### Share of O replaced by N needed for a given gap between filled and empty levels of Cs2BiSbO4 (C2)

The question is at which share of O replaced by N the gap between filled and empty levels of Cs2BiSbO4 (C2) reaches 1.78 eV, within 0.40 eV. Calculations with rSCAN in VASP 6.6.1 answer it. The input structures had been relaxed with PBE. Runs are available only at 0, 6.25, 12.5 and 25 %.

Run one is at 25 % and gives 0.36 eV. The starting setting was the most extreme one available. Its value fell short of the target. Settings on the far side do not exist, so the search moved the other way. With 12.5 %, the value is 0.73 eV.

The last step went the right way but not far enough. The next run is at 6.25 %. It gives 0.76 eV. The step went the right way. It did not reach the target, so 0 % is next. It gives 2.56 eV. The settings 0 % and 6.25 % are neighbours. The target of 1.78 eV lies between their results. Neither result is within the tolerance. The closer one is 0 %, with 2.56 eV. A straight line between the two results reaches the target at about 2.7 %.